Selection of a crystal with a target electronic permittivity from crystals that contain oxygen

The target is an electronic permittivity of 3.72, within 0.09, among 12 crystals that contain oxygen. The electronic permittivity is obtained for one candidate at a time from LDA calculations in VASP 6.6.1. Values of the minimum direct gap, known from earlier calculations, are tabulated below for all candidates.

```
candidate            minimum direct gap (eV)
Ca2MgO3 (P-3m1)                         4.50
Li2SiO3 (Cmc2_1)                        5.68
MgSiO3 (C2/m)                           4.99
YAlO3 (P3m1)                            3.26
SrHf2PbO6 (Fm-3m)                       3.24
HfSiO4 (I-4m2)                          4.01
Ba4Zr3HfO12 (Im-3m)                     3.27
K2CdSe2O6 (R-3m)                        4.15
Cs4WTeO6 (P3)                           2.17
Sc2AlGaO6 (P-6m2)                       3.52
BaSn2PbO6 (P4/mmm)                      2.09
Na2CdSe2O6 (R-3m)                       3.92
```

For crystals that contain oxygen, earlier results indicate that the electronic permittivity is mostly lower where the minimum direct gap is larger. The choice of the next candidate follows this.

1. A first calculation for HfSiO4 yields 3.89.
2. Since the value is too high, a candidate with a larger minimum direct gap follows, namely Ca2MgO3 with 4.50 eV. The calculation gives 3.75.

This crystal is therefore the one sought, and the search ends.